### Screening crystals of space group Pm-3m that contain silicon for a given heat capacity at 300 K

Using PBEsol in VASP 6.6.1, we calculate the heat capacity at 300 K of 10 crystals of space group Pm-3m that contain silicon one by one until a value of 22.2 J/(K·mol of atoms), within 0.1 J/(K·mol of atoms), is found.

The following table lists the mean nearest-neighbour distance of the candidates, taken from earlier calculations.

```
candidate	mean nearest-neighbour distance (Å)
Mg8SiSn3	2.8288
Mg8Si3Pb	2.7769
Co3NiSi8	2.3008
Mg8SiGe3	2.7460
NiPt3Si8	2.4008
CoNi3Si8	2.3079
Mg8SiPb3	2.8448
Mg8Si3Sn	2.7709
Ni3IrSi8	2.3498
Mg8Si3Ge	2.7404
```

Among crystals of space group Pm-3m that contain silicon, a larger mean nearest-neighbour distance mostly goes with a higher heat capacity at 300 K, according to earlier results. The search uses this trend.

We start with Mg8SiGe3, which gives 23.4 J/(K·mol of atoms).

This is above the target, so a crystal with a smaller mean nearest-neighbour distance is next: Ni3IrSi8, with 2.3498 Å. It gives 21.8 J/(K·mol of atoms).

A straight line through the last two results puts the target at a mean nearest-neighbour distance of about 2.4488 Å. Of the remaining candidates, NiPt3Si8 comes nearest (2.4008 Å), and it gives 22.6 J/(K·mol of atoms).

The search ended without a match. The results so far and the rule that guided the search place the wanted crystal at a mean nearest-neighbour distance between 2.3498 Å and 2.4008 Å, but none of the untried candidates falls in that range. The closest value came from Ni3IrSi8, at 21.8 J/(K·mol of atoms).